## The maximum zone-centre phonon frequency without LO shift across crystals of space group F-43m: finding a match to a target

We have 10 crystals of space group F-43m and want one with a maximum zone-centre phonon frequency without LO shift of 212 cm⁻¹, give or take 10 cm⁻¹. The maximum zone-centre phonon frequency without LO shift is obtained from PET-OMat-S calculations in UPET, for one candidate after another.

The table below gives the known mean atomic mass of each candidate.

| candidate | mean atomic mass (u) |
|---|---|
| LaSmCrGa6 | 84 |
| TaNbCo4 | 85 |
| ZrGaIr4 | 155 |
| CsRbIn2Cl6 | 66 |
| TiCo4W | 78 |
| MgSc4CdSe8 | 68 |
| CsAgMoS4 | 66 |
| ScHfNi4 | 76 |
| LaGdCo4 | 89 |
| LaZnTlMoO6 | 60 |

We choose with a rule drawn from earlier results for crystals of space group F-43m: a higher mean atomic mass mostly means a lower maximum zone-centre phonon frequency without LO shift. The search begins with CsRbIn2Cl6, which gives 247 cm⁻¹. Too high. The next candidate, MgSc4CdSe8, has a higher mean atomic mass (68 u) and gives 284 cm⁻¹. Here the rule of thumb fails, since MgSc4CdSe8 moves the result away from the target. We bear in mind that the mean atomic mass is not all that counts and continue. To bring the value down, we pick TiCo4W, whose mean atomic mass of 78 u is higher. This yields 382 cm⁻¹. Contrary to the rule of thumb, TiCo4W takes us further from the target. The mean atomic mass is clearly not the only factor, and the search goes on. To bring the value down, we pick LaGdCo4, whose mean atomic mass of 89 u is higher. This yields 217 cm⁻¹. Since the result lies within the tolerance, this is the crystal sought and no further candidates need checking.